The question here is what strain along [001] under uniaxial stress brings the band gap of TiSnPb2O6 (Fm-3m) to 2.37 eV, within 0.01 eV. Runs with TPSS in VASP 6.6.1 are used to find it. All crystal structures in this set come from an earlier relaxation with PBE. Calculations exist at 0, +1, +2 and +3 %. Settings in between were not run.

The first setting tried is 0 %, and the result is 2.56 eV. The first run used a setting at one end of the available range, and its value came out too high. Only settings on one side of it remain, so the next run uses +1 %. It gives 2.50 eV. A linear estimate from the last two runs gives about +3.2 %. The next run is therefore at +3 %, the nearest available setting, and the result is 2.37 eV. The result is within the tolerance, so the search stops here.